This search asks at which thickness of a hydrogen-capped film with (110) faces the minimum direct gap of SiGe (zinc blende) reaches 1.27 eV, within 0.03 eV. WC calculations in SIESTA 5.4.2 answer it. Runs exist only at the following settings: 6, 7.9, 9.9 and 11.9 Å.

At 6 Å, the first calculation yields 1.55 eV. A value that is too high at the outermost setting leaves only one direction open. The search therefore tries 9.9 Å next and obtains 1.09 eV. Since the results at 6 Å and 9.9 Å bracket the target, we run at 7.9 Å, which lies in between, and obtain 1.25 eV. With this result inside the tolerance, the search is complete.